Which strain along [010] under uniaxial stress gives Al4GaP5 (Imm2) a mean nearest-neighbour distance of 2.397 Å, within 0.001 Å? Runs with GFN1-xTB in tblite settle it. Runs are possible only at the following settings: -1, -0.5, 0, +0.5 and +1 %.

A run at 0 % yields 2.404 Å.

The current value is too high. It is known that stretching a crystal usually moves its atoms apart. This points to −1 %, and the run there gives 2.397 Å. This is within the tolerance of the target, so the search ends.